**Setting the band gap of AlB5N6 (Amm2) by adjusting the pressure**

The question here is at which pressure the band gap of AlB5N6 (Amm2) reaches 1.866 eV, to within 0.040 eV. We answer it with rev-vdW-DF2 calculations in Quantum ESPRESSO 7.5. The set of possible runs is fixed: 0, 2, 4 and 8 GPa.

Starting at 0 GPa, the result is 2.289 eV. With the first run at the end of the available range and its result too high, the search can only move one way. Next is 2 GPa, which gives 2.032 eV. On a straight line through the two most recent points, the target would be met at about 3.3 GPa. The closest available setting, 4 GPa, gives 1.842 eV. This meets the target of 1.866 eV within the tolerance, so no further runs are needed.

For reference, all runs are set out here in chronological order.

```
pressure (GPa)  band gap (eV)
0                       2.289
2                       2.032
4                       1.842
```